**Finding the pressure that gives AlB3As2N6 (P3m1) the wanted lattice parameter c**

I want to know at what pressure the lattice parameter c of AlB3As2N6 (P3m1) comes to 20.76 Å, within 0.06 Å, and I determine this from r2SCAN+D3(BJ) calculations run in VASP. For this check, calculations are possible at 0, 1, 2 and 4 GPa only, and I cannot add intermediate settings.

The first run, at 0 GPa, gives 21.14 Å.
The value so far is too high. Since pressure usually shortens the lattice parameters, I moved to 1 GPa, which gave 20.73 Å.
That meets the target within tolerance. I ended the search after two runs.